Finding the share of Ti replaced by Hf at which Ti2CN (P-3m1) reaches a target distance to the site's neighbours

We look for the share of Ti replaced by Hf that brings the distance to the site's neighbours of Ti2CN (P-3m1) to 2.193 Å (tolerance 0.001 Å), using PET-OMAD-S in UPET. Runs are possible only at 0, 5.56, 12.5 and 25 %.

A run at 25 % opens the search with 2.224 Å.

The first run sits at an end of the available range, and its value is too high. This leaves settings on one side only. The next run uses 5.56 % and gives 2.189 Å.

The target falls between the values at 5.56 % and 25 %. A run at 12.5 %, which lies between them, gives 2.192 Å.

This lies within the tolerance, so the search ends after three runs.